Using PBEsol in Quantum ESPRESSO, we seek the biaxial strain in the (100) plane for which the minimum direct gap of TaPb2BiO6 (Amm2) comes to 2.09 eV, allowing a tolerance of 0.04 eV. Only the settings -3, -1.5, 0, +1.5 and +3 % were available for the calculations, and any answer must be drawn from them.

A first calculation at -3 % gives 1.35 eV. With the first run at a limit of the range and its value too low, the search could move in one direction only. It turned next to -1.5 %, and the result was 1.58 eV. Following a linear estimate of about +1.8 % from the last two runs, we take the closest available setting, +1.5 %, which gives 1.97 eV. A linear estimate from the last two runs points to about +2.4 %, so we run at +3 %, the closest available setting, and obtain 2.10 eV. After four runs, the setting +3 % gives 2.10 eV, which meets the target of 2.09 eV.